Candidates: 13 crystals that contain germanium. Wanted: a mean nearest-neighbour distance of 2.579 Å, allowing 0.030 Å. Each is calculated in turn with MACE-MPA-0 in MACE. The mean atomic mass of each candidate is already known:

```
candidate           mean atomic mass (u)
GeSnTeSe (R3m)                     99.48
Co2PdPtSi2Ge2 (Pm)                 77.60
Ge2SnAs (Pmm2)                     84.72
BaLi2GeSe4 (I-42m)                 67.47
CoNiPd2Si2Ge2 (Pm)                 66.49
Ge4PbTe2Se3 (I4mm)                 98.98
Al3Pd2Pt2Ge (P1)                   94.57
ZrTa2GeO8 (P-4m2)                  54.48
CdGeN2 (R3m)                       53.26
WGeC2 (P-4m2)                      70.12
GeH (P4_2/mmc)                     36.82
GeSn9 (R3m)                       114.10
HfSiGe2O8 (P2/m)                   39.99
```

Past results for crystals that contain germanium: where the mean atomic mass is higher, the mean nearest-neighbour distance is mostly larger too. Choosing candidates on that basis.

1. Began with CoNiPd2Si2Ge2 and got 2.382 Å.
2. Result below target. Next candidate Co2PdPtSi2Ge2, whose mean atomic mass of 77.60 u is higher. It gives 2.357 Å.
3. The result for Co2PdPtSi2Ge2 moved away from the target, against the rule of thumb, so mean atomic mass is not all that counts. Carrying on. Going to a higher mean atomic mass because the value is too low: Al3Pd2Pt2Ge, mean atomic mass 94.57 u, result 2.592 Å.

This is the crystal sought (target 2.579 Å). Search stopped after three runs.